### Screening crystals that contain aluminium for a chosen Debye temperature

Among 15 crystals that contain aluminium, I looked for one with a Debye temperature of 240.9 K (within 20.0 K), calculating the candidates one after another with PET-OMat-S in UPET.

Earlier calculations already give the mean nearest-neighbour distance for every candidate, as listed here:

| candidate | mean nearest-neighbour distance (Å) |
|---|---|
| Al3Ga2In3As6P2 (Pm) | 2.477 |
| TiAl5Rh (P4/mmm) | 2.592 |
| Al2AgSn2Sb (P-6m2) | 2.922 |
| NbAlC2 (P4/mmm) | 2.200 |
| Al5Cu4Au (Cm) | 2.484 |
| Al8Si3C3 (C2/m) | 2.110 |
| Al5CoNi3Ru (Amm2) | 2.495 |
| Al5CoPt3Ru (Amm2) | 2.586 |
| Al3GaIn2Sb6 (P3m1) | 2.728 |
| AlAgPtRh (Pmmm) | 2.718 |
| ThAl (Cmcm) | 2.923 |
| TiNb2Al9 (C2/m) | 2.707 |
| AlIn4As2P3 (R3m) | 2.553 |
| AlRh (R-3m) | 2.587 |
| Al7As6P (R3m) | 2.459 |

In earlier results for crystals that contain aluminium, those with a larger mean nearest-neighbour distance have mostly had a lower Debye temperature, and this guides the choice here. Al3Ga2In3As6P2 was calculated first and gives a Debye temperature of 314.0 K. Being too high, this calls for a candidate with a mean nearest-neighbour distance that is larger. Al5CoPt3Ru, at 2.586 Å, gives 332.0 K. For Al5CoPt3Ru the value went the wrong way despite the rule of thumb, which shows that the mean nearest-neighbour distance alone does not decide the outcome. Even so, the search goes on. As the result lies above the target, the search continues with AlAgPtRh, where the mean nearest-neighbour distance is larger at 2.718 Å, and obtains 276.0 K. Drawing a straight line through the two most recent results suggests a mean nearest-neighbour distance near 2.801 Å, so the next candidate is Al3GaIn2Sb6, with 2.728 Å, which yields 230.0 K. That matches the target of 240.9 K, and the search ends after four runs.